The band gap of ZrCdB2O6 (R-3) is to be brought to 3.47 eV, within 0.01 eV, by choosing the biaxial strain in the (0001) plane. The calculations use VASP 6.6.1 with rVV10. The geometries come from an earlier relaxation with PBE. Calculations can be done at -1, 0, +1 and +2 % and at no other setting.

A first calculation at +1 % yields 3.59 eV. This is too high, and one run does not show which way to go, so a second run is made at −1 %. It gives 3.77 eV.

A linear estimate from the last two runs puts the target at about +2.3 %. The nearest available setting, +2 %, gives 3.47 eV. With this value the target of 3.47 eV is met, and no further run is needed.